Selecting from crystals that contain sodium by transverse speed of sound

The search covers 12 crystals that contain sodium, and ends when a candidate with a transverse speed of sound of 1.6 km/s, within 0.1 km/s, is found. Each PBEsol calculation is done in GPAW 26.7.0. The mean atomic mass of each candidate is already known and is listed below.

| candidate | structure | mean atomic mass (u) |
|---|---|---|
| NaMnAs | P4/nmm | 51 |
| Na2HCl | R-3m | 21 |
| NaAlGe | half-Heusler | 41 |
| K2Na2PCl | Pmn2_1 | 32 |
| NaGaS2 | I-42d | 39 |
| KNa3H4 | Pm-3m | 14 |
| NaH | rock salt | 12 |
| CsNaGeCl6 | F-43m | 49 |
| Cs2NaYCl6 | Fm-3m | 59 |
| NaSn3 | Cu3Au type | 95 |
| KNaCl2 | P4/mmm | 33 |
| NaAu2 | cubic Laves | 139 |

Earlier results for crystals that contain sodium show that those with a higher mean atomic mass mostly have a lower transverse speed of sound, which guides the choice of candidate. The search starts with NaAlGe, which gives 3.2 km/s. The result exceeds the target, so a crystal with a higher mean atomic mass is needed. NaAu2, with 139 u, gives 1.7 km/s. This is the crystal being sought, so the search ends here.